Problem: find the share of P replaced by As for which the band gap of GaP (zinc blende) is 1.181 eV, within 0.020 eV. Method: calculations with PBEsol+D3, carried out in SIESTA 5.4.2. The available settings are 0, 25, 50, 75 and 100 %, and no other values can be run.

The first run, at 75 %, gives 0.888 eV. Since the result is too low and one point alone does not give a direction, a second run follows at 25 %. The result is 1.240 eV. The target is bracketed by the runs at 25 % and 75 %. We therefore calculate at 50 %, between these settings, and get 1.195 eV. No more runs are needed, since this result is within the tolerance of the target.

The runs described so far are summarised in the following table, in the order they were made.

| share replaced (%) | band gap (eV) |
|---|---|
| 75 | 0.888 |
| 25 | 1.240 |
| 50 | 1.195 |